**Li2TaNbO6 (R3): adjusting pressure to reach a prescribed lattice parameter a**

Calculations with PBEsol, performed in VASP, are used to determine the pressure at which the lattice parameter a of Li2TaNbO6 (R3) equals 5.0563 Å to within 0.0040 Å. Calculations are available only at the following settings: 0, 1.5, 3, 4.5 and 6 GPa.

The initial setting is 0 GPa. This gives 5.1380 Å.

So far the value is too high. It is known that pressure usually shortens the lattice parameters. The search therefore moves to 3 GPa, and the result is 5.0939 Å.

Drawing a straight line through the two most recent points, one expects the target at roughly 5.6 GPa. The run at 6 GPa, the nearest available setting, gives 5.0543 Å.

The result lies within the tolerance, so the search is concluded.

For reference, all runs discussed so far are collected below, in chronological order.

```
pressure (GPa)   a (Å)
0               5.1380
3               5.0939
6               5.0543
```